The aim is to find, among 13 tellurium-doped crystals that contain phosphorus, one with a substitution energy of -0.8 eV ± 0.1 eV. Candidates are calculated one by one with PBE in the unnamed plane-wave code. The table below lists the distance to the site's neighbours of each candidate from earlier calculations.

\begin{tabular}{lrrr}
\hline
candidate & crystal structure & defect & mean distance to neighbours (Å) \\
\hline
Al4SbAs2P & P-42m & Te-doped, cell of 32 atoms & 2.747 \\
Al5As3P2 & R3m & Te-doped, cell of 30 atoms & 2.699 \\
GaInP2 & C2/m & Te-doped, cell of 36 atoms & 2.892 \\
ZnSnP2 & P-4m2 & Te-doped, cell of 32 atoms & 2.791 \\
Al3AsP2 & P3m1 & Te-doped, cell of 24 atoms & 2.698 \\
Nb2AsP & Imm2 & Te-doped, cell of 36 atoms & 2.704 \\
GaP & zinc blende & Te-doped, cell of 54 atoms & 2.673 \\
TiZn3AgP4 & P-43m & Te-doped, cell of 36 atoms & 2.810 \\
Sc8P3I3 & C2/m & Te-doped, cell of 28 atoms & 2.825 \\
Al3As2P & Imm2 & Te-doped, cell of 30 atoms & 2.711 \\
Al2AsP & Cm & Te-doped, cell of 48 atoms & 2.701 \\
Pd8PI & P-4 & Te-doped, cell of 40 atoms & 2.579 \\
Ga4In2Sb5P & Pm & Te-doped, cell of 24 atoms & 2.837 \\
\hline
\end{tabular}

Earlier results for tellurium-doped crystals that contain phosphorus show that those with a larger distance to the site's neighbours mostly have a lower substitution energy. This guides the choice.

The search begins with Te-doped Sc8P3I3. The calculated substitution energy is -1.1 eV. The result falls short of the target. We move to Te-doped ZnSnP2, with a smaller distance to the site's neighbours of 2.791 Å, and get 0.7 eV. A linear estimate from the last two results gives a distance to the site's neighbours of about 2.819 Å. The closest remaining candidate is Te-doped TiZn3AgP4 (2.810 Å), which gives -0.8 eV. This is the crystal sought. The search ends after three runs.